We searched for the thickness of a hydrogen-capped film with (11-20) faces that gave SiGe3 (R3m) a minimum direct gap of 1.08 eV, within 0.03 eV. The calculations used PBEsol in SIESTA. A prior relaxation with PBE supplied the crystal structures. The available settings were 6, 8, 10 and 12 Å. No others could be used.

The first run was at 6 Å. It gave 1.56 eV.

The first run sat at the edge of the available settings, and its value came out too high. That left one side to search. 10 Å came next and gave 1.09 eV.

That met the tolerance. The search was over after two runs.